The task is to find the pressure at which Bi2SeO2 (I4/mmm) has a minimum direct gap of 1.53 eV, within 0.01 eV. I use PBE in VASP 6.6.1 for the calculations. For this exercise, runs are possible at 0, 1.5, 3 and 4.5 GPa only.

The first calculation is at 0 GPa. It gives 1.31 eV. My first run already used a setting at one end of the range, and its value came out too low. That leaves only settings on one side, so I try 3 GPa next. It gives 1.47 eV. By a straight line through the two most recent points, the target lies at about 4.1 GPa. At 4.5 GPa, the closest setting I can use, I get 1.53 eV. That is within the tolerance, which ends the search.